The question was at which biaxial strain in the (001) plane the volume per atom of Pb3C (P-4m2) reaches 28.36 Å³, to within 0.05 Å³. I've tried to answer it with PET-MAD-S 1.6 calculations in UPET. I should mention that I'm limited to 0, +1, +2 and +3 %, and runs at any other setting aren't possible.

To begin with I did a run at 0 % and got 27.69 Å³. So far the value had come out too low. As stretching a crystal usually gives it more volume, the sensible next step was +1 %, and that run gave 28.02 Å³. Fitting a straight line to the last two runs points to about +2.0 %. The run at +2 %, as close to that as the settings allow, gave 28.34 Å³. That falls within the tolerance, so no further runs were needed.